Finding the pressure that brings In5Sb2As2P (R3m) to a chosen volume per atom

At which pressure does the volume per atom of In5Sb2As2P (R3m) reach 30.9 Å³, within 0.1 Å³? Calculations with SevenNet-0 in SevenNet 0.13.0 answer this. Only the settings 0, 0.5, 1 and 2 GPa are available for calculation.

At 0 GPa, the calculation returns 31.6 Å³. So far the result is too high, and physics points the way: pressure lowers the volume per atom. The search therefore tries 0.5 GPa and obtains 31.2 Å³. A linear estimate from the last two results points to about 0.87 GPa. We run the closest setting, 1 GPa, and get 30.9 Å³. That is within the tolerance, so the search stops here.